## Matching a prescribed formation energy within a set of crystals that contain sulfur

Aim: a crystal among 9 crystals that contain sulfur with a formation energy of −0.99 eV/atom, within 0.03 eV/atom. Method: r2SCAN+D3(BJ) in the unnamed plane-wave code, one candidate at a time.

Earlier calculations give the following mean nearest-neighbour distance for the candidates.

```
candidate        mean nearest-neighbour distance (Å)
H2C6S2I2O (P-1)                               1.4256
Zn6Se5S (P31m)                                2.3909
Zn6SeS5 (P31m)                                2.3302
ZrSi3S8 (P-3m1)                               2.3527
BaTiS3 (P4mm)                                 2.5330
Zr3SiS8 (P-3m1)                               2.4339
TaWS4 (R3m)                                   2.4337
TaS2 (R3m)                                    2.4655
Zr4Te5S3 (Cm)                                 2.6932
```

I guide the choice by a trend seen in earlier results for crystals that contain sulfur: those with a larger mean nearest-neighbour distance mostly have a lower formation energy. Run 1: Zr3SiS8, with a formation energy of −1.50 eV/atom. With the result below the target, I go to a smaller mean nearest-neighbour distance and calculate Zn6SeS5 (2.3302 Å). It gives −0.99 eV/atom. With this crystal the target is met, and I end the search after two runs.